**Matching the Poisson's ratio of BP (wurtzite) to a target by changing the pressure**

This section finds the pressure that gives BP (wurtzite) a Poisson's ratio of 0.162. The tolerance is 0.003. PBEsol calculations in Quantum ESPRESSO are used. The available settings are 0, 4, 8 and 16 GPa. No other settings can be run.

First run: 0 GPa, giving 0.135. The search started at an end of the range. That result is too low. The remaining settings all lie on one side. We run 8 GPa next and obtain 0.164. This value is within the tolerance of the target. The search took two runs in total. An interpolation between runs puts the exact value of 0.162 at about 7.45 GPa.